Searching among crystals that contain aluminium for a crystal with a chosen minimum direct gap

Among 10 crystals that contain aluminium, the aim is to find a crystal with a minimum direct gap of 5.29 eV, within 0.20 eV. Each candidate is calculated in turn, using rSCAN in Quantum ESPRESSO. These calculations start from structures relaxed in a preceding step with PBE. The mean atomic mass of every candidate is already known and is listed in the table below.

```
candidate         structure  mean atomic mass (u)
NbAlO4                 Cmmm                  30.6
BaAlSiH                P3m1                  48.4
La2YAlO6                R-3                  49.0
AlAgB4C4               P2/m                  22.6
ScAlN2               P4/mmm                  25.0
YAlO3      cubic perovskite                  32.8
La2ScAlO6               R-3                  44.6
ScAlN2                 P3m1                  25.0
KAlMo2O8              P-3m1                  32.2
Y3AlN4                P-43m                  43.7
```

Among crystals that contain aluminium, earlier results show that those with a higher mean atomic mass mostly have a larger minimum direct gap. This guides the choice of the next candidate.

1. For AlAgB4C4, the first crystal calculated, the minimum direct gap is 0.67 eV.
2. Since the result lies below the target, a crystal with a higher mean atomic mass is taken next: La2YAlO6, at 49.0 u, which gives 5.27 eV.

With this value the crystal meets the requirement, and no further candidates need to be calculated.